The aim here is to find the biaxial strain in the (100) plane at which the density of Mg3HgO4 (Cmmm) comes to 6.482 g/cm³, within 0.008 g/cm³. Each step is a PBE calculation run in ABINIT 10.8.3. Calculations are available only at -2.25, -1.5, -0.75 and 0 %, so the answer has to be one of these settings.

Starting at 0 %, we find 6.318 g/cm³. The value so far is too low. Since stretching a crystal usually lowers its density, the next setting to try is -1.5 %, which gives 6.430 g/cm³. From a straight line through the two latest points, the target should lie at roughly -2.20 %. A run at -2.25 %, the nearest setting to this, yields 6.484 g/cm³. We have thus reached 6.482 g/cm³ within the tolerance, and the search finishes here.